Question: at which biaxial strain in the (0001) plane does the minimum direct gap of MoS2 (P6_3/mmc) reach 2.000 eV, within 0.020 eV? We answer it with calculations using G0W0@PBE in VASP. The geometries come from an earlier relaxation with PBE+D3(BJ), not from the method used for the values. The available settings are -1, 0, +1 and +2 %. There are no runs at any other setting.

First run, at 0 %: 2.227 eV. That is too high, and one run does not tell us which way to go. So a second run at +1 %: it gives 2.104 eV. Draw a straight line through the last two points: it hits the target near +1.8 %. We take +2 %, the closest setting, and get 1.988 eV. This lies within the tolerance of the target, and the search is done.